At which biaxial strain in the (0001) plane does the density of NbSi2 (P6_422) come to 5.989 g/cm³, within 0.020 g/cm³? Calculations with r2SCAN in GPAW answer this. Runs are possible at -3.6, -2.4, -1.2 and 0 % only.

A first run at -1.2 % returns 5.773 g/cm³. The value so far is too low. Since stretching a crystal usually lowers its density, the search moves to -3.6 %, which gives 5.999 g/cm³. With this result inside the tolerance, the search concludes after two runs.